Here is the search for a band gap of 1.653 eV, within 0.200 eV, among 11 crystals that contain bromine. Each candidate was calculated in turn with WC in FLEUR. These calculations start from structures that had already been relaxed with PBEsol. For guidance I had the mean atomic mass of all candidates already, as in this table.

| candidate | structure | mean atomic mass (u) |
|---|---|---|
| Cs2InAgBr6 | Fm-3m | 97 |
| YTlBr4 | Cmmm | 102 |
| Cs2BrF | P4/mmm | 91 |
| Li4BrCl3 | Pm-3m | 27 |
| RbGeBr3 | cubic perovskite | 80 |
| BaBrF | P4/nmm | 79 |
| LiBr | CsCl type | 43 |
| Cs2PdBr6 | Fm-3m | 95 |
| Na2BrF | P4/mmm | 36 |
| TlPbBr3 | cubic perovskite | 130 |
| CsPbBr3 | I4/mcm | 116 |

Among crystals that contain bromine, a higher mean atomic mass has mostly gone with a smaller band gap in earlier results. That steered which candidate I picked next. Starting with Cs2BrF, I got a band gap of 4.425 eV. The value was above the target. Going to a higher mean atomic mass meant TlPbBr3, at 130 u, which gave 1.379 eV. Drawing a straight line through the last two points suggests a mean atomic mass of roughly 126 u. The closest remaining candidate is CsPbBr3, at 116 u, which gave 1.642 eV. This one fits, and the search ended after three runs.